The question addressed here is at which thickness of a film with (111) faces the mean nearest-neighbour distance of Mg2Ge (antifluorite) equals 2.7169 Å to within 0.0002 Å. Calculations with PET-OMAD-S in UPET 0.3.1 are used to answer it. The available runs are restricted to the settings 7.3, 11, 14.7 and 18.4 Å.

The first run, at 18.4 Å, gives 2.7313 Å. Because the initial run was made at the extreme setting and its value was too high, the search could continue in one direction only. At 11 Å the value is 2.7168 Å. This meets the target within the tolerance, and the search is concluded.